At which biaxial strain in the (001) plane does the band gap of Zn3P2 (P4_2/nmc) come to 0.852 eV, within 0.010 eV? Calculations with G0W0@r2SCAN in VASP answer this. Structures were not relaxed with the method used here but earlier, with HSE06. You may choose from -3, -2, -1 and 0 %, and no other settings are possible.

At 0 %, the first run gives 0.989 eV.

Since the starting setting was an extreme one and its result came out too high, the search can only move in one direction. Trying -2 % gives 0.856 eV.

With this, the result is within the tolerance and we stop after two runs.